# Biaxial strain in the (0001) plane as a control parameter for the volume per atom of ZrHf4Ta5Si6 (P3)

For ZrHf4Ta5Si6 (P3), the biaxial strain in the (0001) plane is sought at which the volume per atom comes to 18.282 Å³, with a tolerance of 0.050 Å³. Each run is a PET-OMat-S calculation in UPET. Calculations are available only at 0, +1.2, +2.4 and +3.6 %.

A first calculation at +1.2 % yields 17.676 Å³. So far the value is too low. It is known that stretching a crystal usually gives it more volume. The next run accordingly used +3.6 % and obtained 18.306 Å³. With this result inside the tolerance, the search is complete. An interpolation between the calculated points puts exactly 18.282 Å³ at about +3.51 %.